The volume per atom of 12 crystals that contain tantalum is computed candidate by candidate at the PW91 level in SIESTA 5.4.2 until a value of 15.427 Å³ within 0.400 Å³ is obtained. For every candidate, the mean atomic mass is already available and is listed below.

```json
[
  {"candidate": "TaVC2 (P4/mmm)", "mean atomic mass (u)": 64},
  {"candidate": "ZrTaC2 (Imma)", "mean atomic mass (u)": 74},
  {"candidate": "TaVO4 (Cmmm)", "mean atomic mass (u)": 49},
  {"candidate": "LiTaO3 (R-3c)", "mean atomic mass (u)": 47},
  {"candidate": "Zr5TaC4 (P3m1)", "mean atomic mass (u)": 69},
  {"candidate": "ScTaIn2As2 (F222)", "mean atomic mass (u)": 101},
  {"candidate": "TiTa3Si4 (Fmmm)", "mean atomic mass (u)": 88},
  {"candidate": "TaAgO3 (R-3c)", "mean atomic mass (u)": 67},
  {"candidate": "TiTaN2 (Imm2)", "mean atomic mass (u)": 64},
  {"candidate": "KTaO3 (cubic perovskite)", "mean atomic mass (u)": 54},
  {"candidate": "Ta3Si5Ge8 (Pmm2)", "mean atomic mass (u)": 79},
  {"candidate": "TaBiO4 (I4_1/amd)", "mean atomic mass (u)": 76}
]
```

For crystals that contain tantalum, it is known from earlier results that the volume per atom is mostly larger where the mean atomic mass is higher. This relation is applied when candidates are chosen.

Calculation of the first candidate, TiTaN2, gives 10.435 Å³. Since this result is too low, a crystal with a higher mean atomic mass is selected next: TiTa3Si4, with 88 u, which gives 15.702 Å³. With this value, the target of 15.427 Å³ is reached, and this crystal was taken as the answer after two runs.